The task is to find, among 13 crystals of two elements, a crystal whose minimum direct gap is 5.4 eV within 0.2 eV. Each candidate is calculated in turn with HSE06, using VASP. The crystal structures had been relaxed beforehand with r2SCAN.

The mean atomic mass of each candidate is already known and is given in the table below.

```
candidate    structure  mean atomic mass (u)
MgO          CsCl type                  20.2
CuCl       zinc blende                  49.5
Cs2O              Pnma                  93.9
Ge7Sn5              C2                  91.8
HgS           wurtzite                 116.3
BaSe3          P-42_1m                  93.6
SiO2            C222_1                  20.0
Li3Sb         P6_3/mmc                  35.6
AlSe              Pnnm                  53.0
Si5Sn3            Pmm2                  62.1
Si9Sn              I-4                  37.1
ZnS               P3m1                  48.7
La2O3             Ia-3                  65.2
```

We are guided by earlier results for crystals of two elements: within this group, a higher mean atomic mass mostly goes with a smaller minimum direct gap.

1. The first candidate is Si5Sn3, whose minimum direct gap comes out at 0.4 eV.
2. To bring the value up, we move to MgO, whose mean atomic mass of 20.2 u is lower. Its result is 5.3 eV.

This crystal is therefore the one we wanted, found after two runs.